LaP (rock salt) with the pressure varied to match a required bulk modulus

Task: find the pressure that gave LaP (rock salt) a bulk modulus of 99 GPa, to within 2 GPa. The calculations were done with PBEsol in Quantum ESPRESSO. The available settings were 0, 2, 4, 6 and 8 GPa, and no calculations were made between or beyond them.

The search started with a run at 2 GPa, which gave 86 GPa. As the first value was too low and its trend unknown, a second run was made at 0 GPa, which gave 78 GPa. Treating the last two results as lying on a straight line gave an estimate of about 5.2 GPa, so the next run was made at 6 GPa, yielding 100 GPa. The value was within the tolerance of the target, which ended the search.